**Control of density in GaN (wurtzite) by biaxial strain in the (11-20) plane**

For GaN (wurtzite), the biaxial strain in the (11-20) plane is sought at which the density equals 6.019 g/cm³ to within 0.020 g/cm³. Each run uses PBEsol in VASP. Calculations are available only at 0, +1.2, +2.4 and +3.6 %.

A first calculation at 0 % gives 6.120 g/cm³. So far the value is too high. The next setting, +1.2 %, is chosen on the side indicated by the fact that stretching a crystal usually lowers its density, and it gives 6.018 g/cm³. This run is within the tolerance, and the search concludes after two runs.